# Matching a wanted maximum zone-centre phonon frequency without LO shift within crystals of space group I-42d

Target: a maximum zone-centre phonon frequency without LO shift of 736.0 cm⁻¹ within 20.0 cm⁻¹, among 13 crystals of space group I-42d. Each candidate is calculated in turn with PBEsol in Quantum ESPRESSO.

The table lists the volume per atom of each candidate, as obtained in earlier calculations.

| candidate | volume per atom (Å³) |
|---|---|
| SnO2 | 21.9 |
| TiCdN2 | 13.7 |
| AgBO2 | 9.1 |
| TlAgSe2 | 28.4 |
| SiSe2 | 25.4 |
| CuGeP2 | 18.3 |
| BSi2As | 16.2 |
| TiZnN2 | 11.8 |
| B2TeC | 11.3 |
| MgSiSb2 | 29.8 |
| InBN2 | 9.5 |
| GeO2 | 16.1 |
| SiO2 | 15.1 |

In earlier results for crystals of space group I-42d, the maximum zone-centre phonon frequency without LO shift is mostly lower where the volume per atom is larger. Candidates are chosen accordingly.

For CuGeP2, the first candidate, the maximum zone-centre phonon frequency without LO shift is 359.1 cm⁻¹.

This is too low, so a crystal with a smaller volume per atom comes next: AgBO2, with 9.1 Å³. It gives 947.7 cm⁻¹.

The last two results, joined by a straight line, reach the target at a volume per atom of about 12.4 Å³. Of the remaining crystals, TiZnN2 with 11.8 Å³ is closest. It gives 759.1 cm⁻¹.

This is too high, so a crystal with a larger volume per atom comes next: TiCdN2, with 13.7 Å³. It gives 783.1 cm⁻¹.

With TiCdN2, the result moves away from the target despite its volume per atom. The search proceeds. Since the value is too high, the search moves to a larger volume per atom: SiO2 (15.1 Å³), giving 1104.1 cm⁻¹.

The result for SiO2 goes the wrong way, showing that volume per atom is not all that counts. The search continues. Since the value is too high, the search moves to a larger volume per atom: BSi2As (16.2 Å³), giving 746.7 cm⁻¹.

The value falls inside the tolerance, so the search stops with this crystal.